Out of 10 crystals of two elements, we look for one with a degree of spin polarisation near the Fermi level of 40.8 %, within 1.0 %, and compute the degree of spin polarisation near the Fermi level one candidate at a time with optB88-vdW in VASP. The mean atomic mass is known for each crystal, and we list it below:

| candidate | mean atomic mass (u) |
|---|---|
| ZnNi3 (Cu3Au type) | 60 |
| VFe (CsCl type) | 53 |
| MnPt (P4/mmm) | 125 |
| MnAs (NiAs type) | 65 |
| FeCo (Amm2) | 57 |
| Fe3As (Cu3Au type) | 61 |
| Fe3As (Pm-3n) | 61 |
| FeIr3 (Cu3Au type) | 158 |
| FeCo (R-3m) | 57 |
| MnAs (Pnma) | 65 |

For crystals of two elements, earlier results tell us something useful: when the mean atomic mass is higher, the degree of spin polarisation near the Fermi level is mostly lower. So we let the mean atomic mass steer the search. First up is Fe3As (Pm-3n). It comes out at 36.9 %. The result is below the target, so we go for a lower mean atomic mass. With VFe, at 53 u, we get 59.8 %. A straight line through the last two results aims at a mean atomic mass near 60 u. So we run ZnNi3, whose mean atomic mass of 60 u is the closest left, and get 41.3 %. Here we find it: this is the crystal we are after.